# Finding a crystal with a chosen formation energy among crystals that contain zirconium

Calculations with PBE in VASP are made for one candidate after another, to find which of 12 crystals that contain zirconium has a formation energy of −0.570 eV/atom within 0.100 eV/atom. The volume per atom of every candidate is known from previous calculations and is tabulated as follows.

```
candidate             volume per atom (Å³)
ZrTa2W3C6 (Cm)                        11.1
ZrHf2GeO8 (Amm2)                      11.2
ZrTiGe2 (Pmn2_1)                      17.6
ZrW2C3 (P-3m1)                        11.2
ErZrZnFe2 (P4_2/mnm)                  17.6
Zr2MnSi3Ge (Cmcm)                     16.5
CaZrSi2Pb2 (Imm2)                     25.7
ZrSi4Ge5 (I-4m2)                      23.3
SrZrTiPbO6 (F-43m)                    13.4
ZrHfMo4N6 (P3m1)                      10.7
ZrVW (Imma)                           17.6
ZrSi4GeN8 (I-4)                       11.0
```

Among crystals that contain zirconium, a larger volume per atom has in earlier results mostly gone with a higher formation energy. The search makes use of this. Starting with ErZrZnFe2, the result is −0.105 eV/atom. The result exceeds the target, so the search turns to a smaller volume per atom. With Zr2MnSi3Ge, whose volume per atom is 16.5 Å³, the value is −0.577 eV/atom. With the target at −0.570 eV/atom, this result is close enough, and the search concludes with this crystal.